Question: what strain along [001] under uniaxial stress gives Ta2Nb4CN2 (C2) a volume per atom of 13.488 Å³, within 0.006 Å³? Runs at several settings with PBEsol in CP2K answer it. Possible runs are restricted to the settings -1, -0.5, 0, +0.5 and +1 %.

The first run, at +0.5 %, gives 13.462 Å³.

Current value: too low. Because stretching a crystal usually gives it more volume, the search moves toward +1 %. Result: 13.490 Å³. The result falls within the tolerance. No further runs are needed.